Screening of crystals that contain sulfur for a target effective hole mass

This section searches 14 crystals that contain sulfur for an effective hole mass of 0.659 mₑ, within 0.040 mₑ. Calculations are done individually with VASP, using PBE+D3(BJ). Values of minimum direct gap for each candidate, from earlier calculations, are listed below.

```
candidate  structure  minimum direct gap (eV)
WMo2Se4S2         Cm                     1.22
As2S3            P-1                     1.82
InS            P-6m2                     0.75
ZrHf3SeS7         Cm                     0.68
Sn5Se2S8       P-3m1                     1.20
K4PbCS           R3m                     1.01
MgSnS2          I4mm                     1.31
Hf4Se5S3          Cm                     0.39
PSeS            C2/m                     0.60
MgPbSeS         P3m1                     0.46
Mo2Se3S           Cm                     1.27
ZrHfSn2S8       P3m1                     1.57
NbReSe2S2         Cm                     1.25
ZrHf2S6        P-3m1                     1.46
```

Among crystals that contain sulfur, a larger minimum direct gap has mostly been found together with a larger effective hole mass in earlier results. This trend is used to select candidates.

The search starts with As2S3, which gives 1.196 mₑ.

Above target. Next is ZrHfSn2S8, with a smaller minimum direct gap (1.57 eV). Result: 0.829 mₑ.

A linear estimate from the last two results gives a minimum direct gap of roughly 1.45 eV. The closest remaining candidate is ZrHf2S6 (1.46 eV), with a result of 0.650 mₑ.

This meets the target of 0.659 mₑ, so the search ends with this crystal after three runs.